Task: find the strain along [0001] under uniaxial stress at which Ga7P3N4 (R3m) has a volume per atom of 14.840 Å³ (tolerance 0.010 Å³). Calculations are run with PET-OMAD-S in UPET. Calculations can be carried out at 0, +1, +2 and +3 % and at no other settings.

Starting at 0 %, a value of 14.759 Å³ is found.

Because stretching a crystal usually gives it more volume, and the value obtained so far is too low, the search was moved to +1 %. This run gave 14.837 Å³.

This falls within the tolerance, so no further settings were tried.